Tuning the transverse strain of SrSnO3 (cubic perovskite) by strain along [001] under uniaxial stress

Which strain along [001] under uniaxial stress gives SrSnO3 (cubic perovskite) a transverse strain of 0.46 %, within 0.04 %? Runs with PBE in Quantum ESPRESSO 7.5 settle it. No setting other than -2, -1, +1 and +2 % can be run.

We start at +1 % and obtain -0.21 %. The value so far is too low. Since a crystal that is stretched in one direction usually shrinks across it, the next setting is -2 %, which gives 0.44 %. That meets the target 0.46 % within the tolerance. Search complete after two runs.